The question is which of 11 crystals of four elements has a minimum direct gap of 1.760 eV, within 0.070 eV. The minimum direct gap is calculated with PBE in GPAW 26.7.0, one candidate at a time. The table below lists the candidates together with their formation energy, taken from earlier calculations.

\begin{tabular}{lrr}
\hline
candidate & structure & formation energy (eV/atom) \\
\hline
BaSrHf2O6 & I-42m & -3.307 \\
BiSbAs2O10 & P-1 & -1.038 \\
K2SrSnCl6 & P4/mmm & -1.814 \\
TiSi2SnO8 & Immm & -2.321 \\
Mg8Te3Se2S3 & Pm & -1.144 \\
La2ScAl3O9 & Cmmm & -3.086 \\
NaCuTe2H2 & Pccm & -0.103 \\
ZrHfPb2O6 & Fm-3m & -2.452 \\
MgPb2SeS2 & P3m1 & -0.771 \\
ZnPb5Se2S4 & C2/m & -0.504 \\
Zr2HfTiS8 & C222 & -1.381 \\
\hline
\end{tabular}

The choice was guided by earlier results for crystals of four elements, in which a higher formation energy usually accompanied a smaller minimum direct gap. For NaCuTe2H2, the first crystal calculated, the minimum direct gap is 1.344 eV. Too low a value calls for a lower formation energy, so ZnPb5Se2S4, with −0.504 eV/atom, follows and gives 1.119 eV. The outcome for ZnPb5Se2S4 runs counter to the expected trend, so the formation energy cannot be the sole guide. Since the value falls short of the target, the next candidate is Mg8Te3Se2S3, whose formation energy is lower at −1.144 eV/atom. Its result is 1.740 eV. This crystal is therefore the one that was sought, and the search ended there.